# A search over biaxial strain in the (0001) plane for a target density of Se (P3_221)

The question here is which biaxial strain in the (0001) plane gives Se (P3_221) a density of 5.36 g/cm³, within 0.01 g/cm³. We calculate the density with PBE+D3(BJ), using VASP 6.6.1. Only the settings -1, -0.5, 0, +0.5 and +1 % are open to us for calculations.

At +1 %, our first run yields 5.29 g/cm³. So far the result is too low. We know that stretching a crystal usually lowers its density. This points to 0 %, which yields 5.36 g/cm³. The search stops here, with two runs in total, because this value matches 5.36 g/cm³ closely enough.